The task is to find which of 8 crystals that contain gallium comes to a formation energy of -0.26 eV/atom, allowing 0.02 eV/atom. The candidates are calculated with PET-MAD-S 1.6 in UPET, one at a time. The following table shows the volume per atom of the candidates, which is known from earlier calculations.

\begin{tabular}{lr}
\hline
candidate & volume per atom (Å³) \\
\hline
GaIn5SbP5 (Pmm2) & 26.094 \\
GaInAs2 (R3m) & 25.659 \\
Ga5Sb3As2 (R3m) & 26.453 \\
Ga3Sb3As2N4 (P3m1) & 19.358 \\
Al5Ga2InAs6P2 (Pm) & 22.886 \\
Ga2Pt (I4/mcm) & 16.283 \\
Sc2GaInN4 (P4mm) & 11.209 \\
GaInS3 (R3c) & 20.173 \\
\hline
\end{tabular}

Previous results for crystals that contain gallium indicate that the formation energy is mostly higher where the volume per atom is larger. This relation guided the search.

The first calculation is for Ga3Sb3As2N4 and gives 0.28 eV/atom. The value is too high. The next choice is therefore Sc2GaInN4, which has a smaller volume per atom of 11.209 Å³, and its result is -1.10 eV/atom. The last two results give a straight line. The target lies at a volume per atom of about 16.169 Å³. Of the candidates left, Ga2Pt is closest (16.283 Å³). It gives -0.50 eV/atom. Taking the results so far together with the rule that guided the search, the crystal we were looking for should have a volume per atom between 16.283 Å³ and 19.358 Å³. None of the remaining candidates falls in that range, so the search ends here without a match. The closest result was that of Ga2Pt, at -0.50 eV/atom.